**Finding the pressure that gives In3Pd8Sn (P-6m2) a target mean nearest-neighbour distance**

The aim is to find the pressure at which In3Pd8Sn (P-6m2) has a mean nearest-neighbour distance of 2.64 Å (tolerance 0.01 Å). Calculations were run with PBE in VASP. The available settings are limited to 0, 4, 8 and 12 GPa.

Run 1 is at 4 GPa and gives 2.68 Å. It is known that pressure usually brings the atoms closer together. As the value at this point was too high, 8 GPa was chosen next and returned 2.66 Å.

The last two runs, joined by a straight line, point to about 12.0 GPa. Taking the nearest available setting, 12 GPa, gives 2.64 Å. The value is accepted, being within the tolerance, and the search ends.

For reference, the runs are summarised below in the order in which they were performed.

```
pressure (GPa)  mean nearest-neighbour distance (Å)
4                                              2.68
8                                              2.66
12                                             2.64
```